### The density of MgCuP (Pnma) as a function of biaxial strain in the (100) plane, with a search for a target value

Here I determine, with PBEsol calculations in VASP 6.6.1, the biaxial strain in the (100) plane at which MgCuP (Pnma) has a density of 4.48 g/cm³ within 0.01 g/cm³. I could only run the calculations at -1, 0, +1 and +2 %.

I start at 0 %, which gives 4.55 g/cm³. The last result was too high. Since stretching a crystal usually lowers its density, the target lies toward +2 %, and that run gave 4.42 g/cm³. A linear estimate gives about +1.1 %. The nearest setting to that is +1 %, where the result is 4.48 g/cm³. This result is within the tolerance, which ends the search after three runs.